Search for the biaxial strain in the (001) plane that brings the volume per atom of Ta2WS6 (Cm) to 18.47 Å³, within 0.06 Å³. The values are calculated with PBE+D3(BJ) in VASP 6.6.1. The set of possible settings is fixed. It consists of -2, -1, 0, +1 and +2 %.

At 0 %, the first run gives 18.14 Å³. Because stretching a crystal usually gives it more volume and the current value is too low, the next setting to try is +2 %. This yields 18.77 Å³.

Draw a straight line through the last two results. It meets the target at roughly +1.0 %. Next run: +1 %, giving 18.46 Å³. The target was 18.47 Å³. This result is within the tolerance, so the search ends.